Target maximum zone-centre phonon frequency without LO shift of PtMo (WC type): scan over biaxial strain in the (0001) plane

The aim was to find the biaxial strain in the (0001) plane at which the maximum zone-centre phonon frequency without LO shift of PtMo (WC type) reached 207.86 cm⁻¹, within 1.00 cm⁻¹. This was answered with PET-OMat-S calculations in UPET. Runs were possible only at the following settings: -3, -2, -1 and 0 %.

The first run, at 0 %, gave 210.99 cm⁻¹. With the first run already at the end of the available settings and its result too high, only one side was left to search. The run at -2 % followed and gave 201.36 cm⁻¹.

From the last two runs, a linear estimate pointed to about -0.7 %. At -1 %, the nearest setting available, the result was 205.63 cm⁻¹. The search ended without a match. The settings -1 % and 0 % are neighbours, and their results bracketed 207.86 cm⁻¹, yet both fell outside the tolerance. The nearest was -1 %, at 205.63 cm⁻¹. Linear interpolation between them placed the target at about -0.6 %.

The following table lists the runs in the order they were made.

<table>
<tr><th>strain (%)</th><th>max. phonon at Γ, no LO shift (cm⁻¹)</th></tr>
<tr><td>0</td><td>210.99</td></tr>
<tr><td>-2</td><td>201.36</td></tr>
<tr><td>-1</td><td>205.63</td></tr>
</table>